**Matching a wanted band gap within a set of crystals that contain gallium**

Using VASP 6.6.1 with revTPSS, we calculate the band gap of 14 crystals that contain gallium one at a time, until one reaches 3.02 eV within 0.10 eV. We take the crystal structures as relaxed earlier with PBE. We already know the mean atomic mass of each crystal, and the table gives these values.

| candidate | structure | mean atomic mass (u) |
|---|---|---|
| AlGa2N3 | Imm2 | 34.74 |
| GaFeO3 | R-3 | 34.71 |
| Al2Ga2P3N | Fmm2 | 37.54 |
| AgGaS2 | I-42d | 60.43 |
| GaIn2As2N | I-4m2 | 77.20 |
| AlGaBN3 | P3m1 | 24.92 |
| LaGaO3 | R-3c | 51.33 |
| Ga2In4As3N3 | Cm | 72.13 |
| TiGa2O5 | C2/c | 33.41 |
| AlGaBP3 | C222_1 | 33.41 |
| Al2GaAs2N | Imm2 | 47.92 |
| GaIn2BiO6 | R3 | 60.43 |
| GaAl3N4 | P3m1 | 25.84 |
| Ga3AlN4 | P3m1 | 36.52 |

For crystals that contain gallium, earlier results suggest a simple trend: the mean atomic mass and the band gap tend to move in opposite directions, so a higher mean atomic mass mostly means a smaller band gap. We let this trend guide the search. We begin with Al2Ga2P3N, which gives 1.11 eV. This is too low, so we turn to a crystal with a lower mean atomic mass: AlGaBN3, whose mean atomic mass is 24.92 u. It gives 3.08 eV. With this, the target of 3.02 eV is met, and the search among the crystals ends.